The task is to pick out, from 9 crystals of four elements, a crystal whose band gap is 6.5 eV within 0.1 eV. Each candidate is calculated in turn with HSE12, using VASP.

From earlier calculations, the mean nearest-neighbour distance of each candidate is already known. Here they are:

| candidate | structure | mean nearest-neighbour distance (Å) |
|---|---|---|
| CdAg2SiTe4 | I-42m | 2.63 |
| Mg2SiSnAs4 | I-4 | 2.45 |
| MgGeAsP | I2_12_12_1 | 2.41 |
| CdAg2SnTe4 | I-42m | 2.79 |
| GaCdAsSe | R3m | 2.50 |
| CdAg2GeTe4 | I-42m | 2.68 |
| AlCdAsSe | R3m | 2.48 |
| Ba2ZrSnO6 | Fm-3m | 2.24 |
| MgGeSbAs | I2_12_12_1 | 2.54 |

The choice was guided by earlier results for crystals of four elements, where those with a larger mean nearest-neighbour distance mostly had a smaller band gap.

The first candidate was AlCdAsSe, with a band gap of 2.3 eV. The value is too low, so the next choice was Ba2ZrSnO6, whose mean nearest-neighbour distance is smaller at 2.24 Å. It came out at 6.6 eV. That matches the target of 6.5 eV within the tolerance, so this is the crystal I was looking for. It took two runs to find it.